For Co3Ni2Si10 (C2/m), find the strain along [001] under uniaxial stress that gives a density of 5.022 g/cm³, within 0.005 g/cm³. Method PBEsol, program VASP 6.6.1. The settings are limited to -2, -1, 0, +1 and +2 %.

First run at 0 %: 5.047 g/cm³. Stretching a crystal usually lowers its density. With the value too high, this points to +1 %, which gives 5.020 g/cm³.

This lies within tolerance. No further runs are needed. For exactly 5.022 g/cm³, interpolation between runs gives about +0.93 %.